## Setting the lattice parameter c of Ga2O3 (R-3c) by varying the pressure

The task is to find the pressure that brings the lattice parameter c of Ga2O3 (R-3c) to 13.3988 Å, within 0.0070 Å. Each run is a calculation with PBEsol in Quantum ESPRESSO 7.5. The choice of setting is limited. A run can be made at 0, 1.5, 3 and 6 GPa only.

At 0 GPa, the starting point, the value is 13.4380 Å.

The current value is too high. We recall that pressure usually shortens the lattice parameters. This points to 1.5 GPa as the next setting, and the calculation gives 13.4013 Å.

The result is close enough to 13.3988 Å. The search is complete after two runs.